Using the unnamed code with PBEsol0, the workflow calculates the minimum direct gap of 12 crystals that contain oxygen one by one until it finds a value of 5.94 eV, within 0.10 eV. The structures used here were relaxed beforehand with PBEsol, a separate method from the one used for the properties.

The table below gives the mean atomic mass of each candidate, which is available before the search begins.

| candidate | structure | mean atomic mass (u) |
|---|---|---|
| ScFeO3 | R32 | 29.8 |
| NaNbO3 | R3c | 32.8 |
| ZnCdO2 | P3m1 | 52.4 |
| Mg3ZnO4 | Cmmm | 25.3 |
| Ti2SnPb3O9 | P4/mmm | 65.3 |
| Zn3CdSn2O8 | Pm | 48.1 |
| TiO2 | fluorite | 26.6 |
| Mg3ZnO4 | Pm-3m | 25.3 |
| Ba3In2O6 | I4/mmm | 67.1 |
| Zr2Hf2SnO10 | R-3m | 54.5 |
| TiO2 | Pbcn | 26.6 |
| ZrTiPb2O6 | P4/mmm | 64.9 |

Earlier results for crystals that contain oxygen indicate that a higher mean atomic mass mostly goes with a smaller minimum direct gap, and the workflow uses this to choose among the candidates. The search starts with TiO2 (fluorite), and the calculation gives 4.06 eV. The result falls short of the target, so the search moves to Mg3ZnO4 (Cmmm), whose mean atomic mass of 25.3 u is lower. It gives 5.97 eV. This crystal is therefore the one the search was looking for, and the search ends after two runs.